The task is to find the pressure at which the mean nearest-neighbour distance of Al2O3 (R-3c) reaches 1.8541 Å, within 0.0010 Å. This is determined by calculations with PBEsol in the unnamed code. Runs are limited to 0, 3, 6, 9 and 12 GPa.

Run 1 at 0 GPa gives 1.8614 Å. So far the value is too high. It is known that pressure usually brings the atoms closer together. The next setting is therefore 6 GPa, which gives 1.8465 Å. The linear estimate is 2.9 GPa. The next run is therefore at 3 GPa, and it gives 1.8538 Å. The deviation from the target is within the tolerance, which ends the search.